## Tuning the minimum direct gap of ZrHfO4 (P-4m2) by adjusting the biaxial strain in the (001) plane

Our target is a minimum direct gap of 6.927 eV for ZrHfO4 (P-4m2), within 0.010 eV, and the setting to vary is the biaxial strain in the (001) plane. Each run is a PBE0@PBE calculation in GPAW 26.7.0. Before any of these values were calculated, the structures were relaxed using PBEsol. Any answer has to come from a short list, since runs are available at 0, +0.5, +1 and +1.5 % and nowhere in between.

The first run, at 0 %, gives 7.115 eV.

The search began at an extreme setting, and the result came out too high. That leaves settings on one side only. Trying +1 % next gives 6.931 eV.

Close enough to the target of 6.927 eV, that result ends the search.